# The effective electron mass of crystals of space group Cm: locating a chosen value

One at a time, 10 crystals of space group Cm are calculated with RPBE in GPAW 26.7.0 until one shows an effective electron mass of 0.09 mₑ, within 0.01 mₑ. The structures used here had been relaxed beforehand with PBE.

Values of the minimum direct gap for all candidates are available from earlier calculations and appear below.

| candidate | minimum direct gap (eV) |
|---|---|
| Al3Ga5N8 | 2.659 |
| Ga3InO6 | 1.444 |
| Al3InO6 | 2.692 |
| AlGa3O6 | 2.595 |
| YScAlInN4 | 1.676 |
| GaInN2 | 0.419 |
| AlGaInP3 | 1.611 |
| Zn3CdO4 | 0.416 |
| Al2GaAsP2 | 1.682 |
| Sc3InO6 | 3.671 |

For crystals of space group Cm, earlier results indicate that the effective electron mass is mostly larger where the minimum direct gap is larger. The search uses this as a guide.

For Sc3InO6, the first candidate, the result is 0.64 mₑ.

Next, because the value is too high, comes Zn3CdO4, whose minimum direct gap of 0.416 eV is smaller. Its result is 0.10 mₑ.

The crystal thus meets the target within the tolerance, and the search ended.